### Locating the pressure at which Y2InN3 (P-3m1) reaches the wanted static permittivity

Goal: find the pressure at which the static permittivity of Y2InN3 (P-3m1) reaches 33.3, within 0.5. We run r2SCAN calculations in the unnamed code. The setup allows runs at 0, 5, 10 and 15 GPa and at no other settings.

First run at 5 GPa: 36.0.

Above target, direction unknown. Second run at 0 GPa: 40.2.

The linear estimate from the last two runs points to 8.2 GPa. We run at 10 GPa, the closest setting we have, and get 33.2.

The run at 10 GPa gives 33.2, which meets the target of 33.3. The search takes three runs.